For FeNi (C2/m), the question is which thickness of a film with (001) faces yields a net spin moment per atom of 1.694 μB within 0.008 μB. Calculations with PBEsol, carried out in Quantum ESPRESSO, provide the answer. It should be kept in mind that the calculations were restricted to 4.3, 8.5, 12.8 and 17 Å.

We begin at 17 Å, where the calculation yields 1.668 μB.

Starting from an end setting, the search obtained a value below the target, so only settings on the opposite side remain under consideration. Of these, 8.5 Å is taken next and gives 1.727 μB.

Because the target falls between the results at 8.5 Å and 17 Å, the next choice is 12.8 Å, lying in between, which returns 1.692 μB.

With the result now inside the tolerance, the search ends. It required three runs in all.